**Selecting from crystals of four elements a crystal with a wanted bulk modulus**

Among 15 crystals of four elements, we seek a bulk modulus of 153.0 GPa, within 4.0 GPa. Each trial is one MACE-MPA-0+D3(BJ) calculation in MACE.

Start from formation energy, known for each candidate from earlier calculations.

```
candidate          formation energy (eV/atom)
HfSn3Se3S5 (Pm)                         −0.76
Sr2ZrSnO6 (C2/m)                        −3.02
KLiTa2O6 (Cmmm)                         −2.82
GaB3PN3 (Cm)                            −0.41
ZnCdSiO4 (Pmma)                         −1.89
LaTaSi2O8 (I-4m2)                       −3.08
PrSc3B4O12 (R32)                        −3.24
ZrHfN2O (Cm)                            −2.27
SiGeSnN4 (Pm)                           −0.33
AlGaCu2O4 (P-3m1)                       −1.85
LuAl2GaO6 (Cm)                          −3.06
Zn2SiSnO6 (R3)                          −2.01
Mg2Zn5CdO8 (Pm)                         −1.82
Mg2TiGeO6 (R3)                          −2.76
YScAl2O6 (R3)                           −3.40
```

For crystals of four elements, earlier results show that those with a higher formation energy mostly have a lower bulk modulus, so the choice follows formation energy.

1. First, Mg2Zn5CdO8. Its bulk modulus comes out as 124.9 GPa.
2. The result is below the target, so we move to a lower formation energy and take ZrHfN2O, at −2.27 eV/atom. Result: 204.2 GPa.
3. A linear estimate places the target at about −1.98 eV/atom in formation energy. Of the remaining crystals, Zn2SiSnO6 (−2.01 eV/atom) is nearest. Result: 155.2 GPa.

The search ends here: this crystal is the one sought, after three runs.